## Selecting from crystals that contain indium by formation energy

The search covers 8 crystals that contain indium and seeks a formation energy of -0.240 eV/atom, within 0.020 eV/atom, using PET-MAD-S 1.6 in UPET for one candidate after another. Below, the table shows the mean atomic mass of each candidate, available beforehand.

\begin{tabular}{lr}
\hline
candidate & mean atomic mass (u) \\
\hline
AlGa2InBiSbAs2 (Pm) & 95.23 \\
InAuN2 (R-3m) & 84.95 \\
InAg5 (R32) & 109.03 \\
Sc6Al3InN10 (Pm) & 30.28 \\
In4Sb3As (P-4m2) & 112.44 \\
InAlN2 (R-3m) & 42.45 \\
Ga2In4Sb3AsP2 (P1) & 91.74 \\
InPd7 (Fm-3m) & 107.47 \\
\hline
\end{tabular}

The search relies on a trend from earlier results for crystals that contain indium: where the mean atomic mass is higher, the formation energy is mostly higher as well.

Sc6Al3InN10 comes first and gives -1.704 eV/atom. That is too low, so the next candidate has a higher mean atomic mass: Ga2In4Sb3AsP2, with a mean atomic mass of 91.74 u. It gives -0.282 eV/atom. By a linear estimate, the target corresponds to a mean atomic mass of about 93.56 u. Of the candidates left, AlGa2InBiSbAs2 with 95.23 u comes closest and returns -0.275 eV/atom. The result falls short of the target. The search moves to a higher mean atomic mass and takes InPd7 (107.47 u), which gives -0.246 eV/atom. With this match, the search concludes after four runs.